The task: among 14 crystals of space group Immm, find one with a formation energy of -1.1728 eV/atom, give or take 0.0800 eV/atom. Each candidate is calculated separately with PBE, using VASP 6.6.1.

We already know the mean atomic mass of every candidate, as listed below.

```
candidate	mean atomic mass (u)
Sr2PdO3	54.94
NaCr4Bi12	161.10
Zr2TiS6	46.96
Hf2TiO6	55.65
Cs2TaAsP	110.53
W2MoSi6	70.24
YSc6N7	32.62
ZrWGe2	105.08
Fe2Ni5	57.88
SnBi2SeS2	113.29
CdAg2	109.38
Y5Co4Si6	56.58
Pr3Ni4Pb4	135.12
Ba2PdO3	71.51
```

Earlier results for crystals of space group Immm show that those with a higher mean atomic mass mostly have a higher formation energy. We use this to guide the choice.

As a first try we take W2MoSi6. The calculated formation energy is -0.3896 eV/atom.

Since the result exceeds the target, the next candidate has a lower mean atomic mass. This is Zr2TiS6 (46.96 u), which gives -1.1194 eV/atom.

This crystal meets the target, and we have found it after two runs.